A search was made for the share of K replaced by Na at which the density of KNbO3 (R3m) equals 4.215 g/cm³ to within 0.010 g/cm³, using MACE-MPA-0 as implemented in MACE 0.3.16. Only the settings 0, 33.3, 66.7 and 100 % can be examined, as the runs are restricted to these values.

At 100 %, the initial run yields 4.148 g/cm³.

With the first run placed at one end of the range of settings and its result too low, the remaining candidates all lay on one side, and the following run, at 33.3 %, gave 4.291 g/cm³.

A straight line through the last two results reaches the target at about 69 %. The nearest available setting is 66.7 %, which gives 4.221 g/cm³.

This is close enough to the target of 4.215 g/cm³, and the search ended after three runs.